Crystals that contain tin: which one has the wanted formation energy

We look for a formation energy of -0.6461 eV/atom, within 0.1000 eV/atom, among 13 crystals that contain tin. One crystal is calculated at a time. The method is LDA, and the program is VASP 6.6.1.

The mean atomic masses of all candidates are known in advance. They are shown below.

```
candidate            mean atomic mass (u)
Sc2GeSnO7 (Cm)                         36
CoNi3Sn8 (P4/mmm)                      99
Sn3TeS2 (I4/mmm)                       91
Ba4ZrSnO8 (C2/m)                       63
SiGe2SnPb8 (I4/mmm)                   162
TiMn2SnO6 (R3)                         37
Sr2ZrSnO6 (P4/mmm)                     48
Mg2Sn (P-62m)                          56
GeSn (Imm2)                            96
Ba2TiSnO6 (P4/mmm)                     54
Cu2AgSn (Pm)                           88
Cu3Ag2AuSn2 (Pm)                      105
Ag3Pd3Sn2 (Pmm2)                      110
```

For crystals that contain tin, earlier data link mean atomic mass and formation energy. A higher mean atomic mass mostly comes with a higher formation energy. The search follows this link.

The search starts with GeSn. The result is 0.0486 eV/atom. The value exceeds the target. The search moves to a lower mean atomic mass. Cu2AgSn has 88 u and gives 0.0302 eV/atom. The last result is too high. A lower mean atomic mass should help, so Ba4ZrSnO8 (63 u) is calculated. It gives -3.1025 eV/atom. Result: none found. The mean atomic mass sought lies between 63 u and 88 u, judging by the search rule and the data gathered. Every candidate inside that window has already been tried. The best result belongs to Cu2AgSn, at 0.0302 eV/atom.